Which of 11 crystals that contain yttrium has a minimum direct gap of 2.35 eV, within 0.10 eV? We calculate the minimum direct gap for one candidate at a time with optB88-vdW in VASP. The geometries were not relaxed in this step, but earlier with r2SCAN.

The mean atomic mass needs no new calculation. The values for all candidates are these:

```
candidate          mean atomic mass (u)
YTaO4 (P2/c)                         56
Y2TaNbO8 (P2)                        48
LaYGa2O6 (I-42m)                     46
YScO3 (R-3c)                         36
Y2AlN3 (Immm)                        41
Na3Y3Se5S (Cm)                       64
Y2Si2O7 (C2/m)                       31
Ba2YTaO6 (P4/mmm)                    64
LaYSe3 (Pnma)                        93
YScIn2N4 (I-4m2)                     52
YScO3 (Cm)                           36
```

Earlier results for crystals that contain yttrium show that those with a higher mean atomic mass mostly have a smaller minimum direct gap, and we use this to guide the choice.

Our first choice is YScO3 (Cm). Its minimum direct gap is 3.88 eV.

To bring the result down, we choose YTaO4, whose mean atomic mass is higher at 56 u. The calculation gives 4.48 eV.

The result for YTaO4 moved away from the target, against the rule of thumb, so the mean atomic mass is not all that counts. We carry on with the search. To bring the result down, we choose LaYSe3, whose mean atomic mass is higher at 93 u. The calculation gives 1.79 eV.

To bring the result up, we choose Na3Y3Se5S, whose mean atomic mass is lower at 64 u. The calculation gives 2.36 eV.

With this result inside the tolerance, the search has found its crystal after four runs.